SiGe (zinc blende): thickness of a hydrogen-capped film with (110) faces required for a given electron affinity

Calculations with HSE06@PBE in GPAW are used to find the thickness of a hydrogen-capped film with (110) faces at which the electron affinity of SiGe (zinc blende) equals 3.07 eV to within 0.03 eV. Structures used here come from an earlier relaxation with PBEsol. Calculations are restricted to the settings 3.9, 5.9, 7.9 and 9.8 Å.

At 9.8 Å, the first calculation yields 3.16 eV.

Setting 7.9 Å was chosen next. The first run, at the end of the available range, had given a value above the target, which leaves only settings on one side. The run with 7.9 Å gives 3.06 eV.

That meets the target of 3.07 eV within the set tolerance, so no further runs are needed.